The question was which strain along [100] under uniaxial stress brings the mean nearest-neighbour distance of MgZn5O6 (Cm) to 1.989 Å, give or take 0.001 Å. I answered it with PBE runs in Quantum ESPRESSO. We can only run it at -2.4, -1.2, 0, +1.2 and +2.4 %.

I started at +1.2 %. That gave 1.997 Å.

We are too high at this point. It is known that stretching a crystal usually moves its atoms apart. That points to -1.2 %, which gives 1.991 Å.

A linear estimate from the last two runs puts the target near -2.0 %. I used -2.4 %, the closest setting available. The result was 1.989 Å.

This lies within the tolerance of the target. The search took three runs.